Among 8 crystals that contain gallium, one with a formation energy of -1.135 eV/atom, within 0.060 eV/atom, is wanted. The calculations are done with PBEsol in Quantum ESPRESSO, candidate by candidate. We start from the volume per atom of each candidate, which earlier calculations have already provided:

| candidate | structure | volume per atom (Å³) |
|---|---|---|
| GaInS3 | C2/m | 21.4 |
| AlGaIn4N6 | P3m1 | 13.9 |
| GaIn2AsN2 | P3m1 | 17.5 |
| Sc3Ga2N5 | Immm | 10.5 |
| MgAlGa3CdO8 | R3m | 10.8 |
| Al3Ga2N5 | R3m | 10.9 |
| Ga2PN | R-3m | 12.8 |
| GaSbP2 | R3m | 25.2 |

Among crystals that contain gallium, earlier results suggest that the formation energy is mostly higher when the volume per atom is larger. The search makes use of this trend.

A first calculation for AlGaIn4N6 gives -0.298 eV/atom.

That is too high. Moving to a smaller volume per atom, we take MgAlGa3CdO8, whose volume per atom is 10.8 Å³. Its result is -2.156 eV/atom.

Drawing a straight line through the previous two points, the target should be near a volume per atom of 12.5 Å³. The nearest remaining candidate is Ga2PN, at 12.8 Å³, which gives 0.085 eV/atom.

From a linear estimate, a volume per atom of about 11.7 Å³ should hit the target. Of the remaining crystals, Al3Ga2N5 is closest at 10.9 Å³, and its result is -1.122 eV/atom.

The search ends here, as this crystal matches what we were looking for.